One candidate at a time, PBEsol calculations in VASP 6.6.1 give the formation energy of 15 crystals that contain zinc, until one reaches -1.276 eV/atom within 0.070 eV/atom. The candidates and their mean nearest-neighbour distances, as found in earlier calculations, are these:

| candidate | structure | mean nearest-neighbour distance (Å) |
|---|---|---|
| Zn4CdAu2Ir | R-3m | 2.63 |
| Zn3Hg2SeS4 | R3m | 2.39 |
| SrZnPF | P4/nmm | 2.46 |
| Rb2ZnNiCl6 | P-3m1 | 2.60 |
| ZnPb2SeS2 | P-3m1 | 2.79 |
| ZnPb2Te3 | P-3m1 | 3.04 |
| Zn3Au | Cu3Au type | 2.75 |
| Zn4TeSeS2 | Amm2 | 2.39 |
| Zn2SiO4 | Cmmm | 1.82 |
| Zn3Br4F2 | I4/mmm | 2.23 |
| ZnS | P3m1 | 2.32 |
| Zn4Fe3 | C2/m | 2.55 |
| MgZn3S4 | I-42m | 2.34 |
| ZnCd2Se3 | I-4m2 | 2.55 |
| Zn3Cd2S5 | R3m | 2.36 |

For crystals that contain zinc, previous calculations show a trend: the mean nearest-neighbour distance and the formation energy mostly rise together. A larger mean nearest-neighbour distance therefore suggests a higher formation energy. First comes Zn3Au, whose formation energy is -0.127 eV/atom. Since the value exceeds the target, ZnS follows, with a smaller mean nearest-neighbour distance of 2.32 Å. It yields -0.815 eV/atom. The result is above the target. We turn to Zn3Br4F2, whose mean nearest-neighbour distance is smaller at 2.23 Å, and obtain -1.252 eV/atom. With a value this close to the target of -1.276 eV/atom, this crystal is the answer, found after three runs.